The task was to find, among 11 crystals that contain silicon, one whose band gap was 6.79 eV within 0.30 eV. Candidates were calculated one at a time with RPBE in PySCF. The structures had been relaxed beforehand with PBEsol. Each candidate's mean atomic mass, known beforehand, is listed here.

| candidate | structure | mean atomic mass (u) |
|---|---|---|
| SiO2 | P6_222 | 20.0 |
| LaIr3SiGe | P6/mmm | 136.0 |
| SiSn | Pmma | 73.4 |
| HfCo2Si | P4/mmm | 81.1 |
| SiO2 | rutile | 20.0 |
| Ag2SiPbS4 | Aem2 | 72.4 |
| Si5C3 | Pmm2 | 22.1 |
| SiO2 | P4_12_12 | 20.0 |
| SiO2 | P6_322 | 20.0 |
| Pd6Si2Ge | P-6 | 85.3 |
| SiC | wurtzite | 20.0 |

For crystals that contain silicon, a higher mean atomic mass had mostly come with a smaller band gap in earlier results, so the search followed that trend.

1. The search began with HfCo2Si, at 0.00 eV.
2. This was too low, so the next candidate had a lower mean atomic mass: SiO2 (P6_222), at 20.0 u. It gave 6.91 eV.

With this result the crystal was identified, and the search was complete.